### Finding the strain along [010] under uniaxial stress that gives Sb8Te3Se9 (Pm) a chosen uniaxial stress

For Sb8Te3Se9 (Pm), the uniaxial stress should reach -0.320 GPa, within 0.050 GPa. The strain along [010] under uniaxial stress needed is found with PET-OMat-S+D3(BJ) in UPET. Calculations are available only at -1, -0.5, +0.5 and +1 %.

The first run, at -0.5 %, gives -0.227 GPa. So far the result is too high, and more stretching needs more tensile stress. The search therefore continues with -1 %, giving -0.477 GPa. No setting meets the target of -0.320 GPa. It lies between the results for -1 % and -0.5 %, and the closer of these is -0.5 % with -0.227 GPa. Linear interpolation places the target near -0.69 %.